Choice of a crystal with a prescribed transverse speed of sound from crystals that contain aluminium

Which of 11 crystals that contain aluminium comes to a transverse speed of sound of 2.09 km/s, within 0.09 km/s? Calculations with MACE-MPA-0 in MACE, made one candidate at a time, answer this. The search draws on the known mean atomic mass of each candidate, given in this table.

| candidate | structure | mean atomic mass (u) |
|---|---|---|
| Sc2AlGa3N6 | Pm | 34 |
| ZnAlCo | half-Heusler | 50 |
| AlAg6Sn | Pmm2 | 99 |
| La3TiAl2O9 | P4/mmm | 44 |
| AlCoCu | I4mm | 50 |
| AlGaBiSb | R3m | 107 |
| TaAl3 | I4/mmm | 65 |
| Zn2AlCuTe4 | I-42m | 91 |
| Y2Sc2AlInAs6 | P2/m | 72 |
| AlGaSbP | Pm | 62 |
| Ti6AlSnC2 | Fm-3m | 46 |

For crystals that contain aluminium, earlier results indicate that the transverse speed of sound is mostly lower where the mean atomic mass is higher. I chose the candidates accordingly. A first calculation for AlAg6Sn gave 1.51 km/s. To bring the value up, I chose Zn2AlCuTe4, whose mean atomic mass is lower at 91 u. Its result was 2.00 km/s. With this result inside the tolerance, this crystal is the one sought, found after two runs.